Problem: find the pressure for which the lattice parameter c of BaSrTi2Se6 (P4/mmm) equals 9.998 Å within a tolerance of 0.020 Å. Calculations use PBE in GPAW. Consider only 0, 2, 4 and 8 GPa, since runs at any other setting are not possible here.

At 0 GPa, the calculation yields 10.088 Å. The value so far is too high. Since pressure usually shortens the lattice parameters, the next setting is 4 GPa. It gives 9.897 Å. From the last two runs, a linear estimate gives 1.9 GPa. The run at the nearest setting, 2 GPa, yields 9.986 Å. Since this agrees with the target 9.998 Å within the tolerance, the search stops here.